Selecting by transverse speed of sound from a set of crystals of three elements

Calculations with PET-OMat-S in UPET, one candidate at a time, are used to find which of 14 crystals of three elements has a transverse speed of sound of 1.922 km/s, within 0.080 km/s. We start from known values. The volume per atom of each candidate has been calculated before, and the table shows the results.

```json
[
  {"candidate": "TiPdSi2 (P2_1/m)", "volume per atom (Å³)": 15.2},
  {"candidate": "CoNiB (Aem2)", "volume per atom (Å³)": 8.7},
  {"candidate": "KNa2N9 (C2/m)", "volume per atom (Å³)": 17.0},
  {"candidate": "Th2BiN2 (I4/mmm)", "volume per atom (Å³)": 23.7},
  {"candidate": "MnNiP2 (P-3m1)", "volume per atom (Å³)": 12.6},
  {"candidate": "SnPbTe2 (R-3m)", "volume per atom (Å³)": 34.2},
  {"candidate": "NbV2Ga (Ama2)", "volume per atom (Å³)": 15.1},
  {"candidate": "Ge3SeS2 (P2/m)", "volume per atom (Å³)": 21.0},
  {"candidate": "Ag2Au2Pt (P2/m)", "volume per atom (Å³)": 17.2},
  {"candidate": "Fe3Co3Ni2 (P2/m)", "volume per atom (Å³)": 11.2},
  {"candidate": "InBi2N3 (P-3m1)", "volume per atom (Å³)": 15.7},
  {"candidate": "MgMnTe2 (P-4m2)", "volume per atom (Å³)": 33.2},
  {"candidate": "TiPdGe (half-Heusler)", "volume per atom (Å³)": 17.6},
  {"candidate": "Al6AuSn (P4/mmm)", "volume per atom (Å³)": 18.1}
]
```

We can be guided by a trend seen before in crystals of three elements: those with a larger volume per atom mostly have a lower transverse speed of sound.

1. For the first candidate, MnNiP2, we obtain a transverse speed of sound of 3.609 km/s.
2. Since the value is too high, we look for a larger volume per atom. MgMnTe2, at 33.2 Å³, gives 1.642 km/s.
3. Since the value is too low, we look for a smaller volume per atom. Ge3SeS2, at 21.0 Å³, gives 2.665 km/s.
4. We are above the target, so we move to Th2BiN2, with a larger volume per atom of 23.7 Å³. Its result is 1.920 km/s.

The result fits the target of 1.922 km/s, so this is the crystal we wanted. In all, the search took four runs.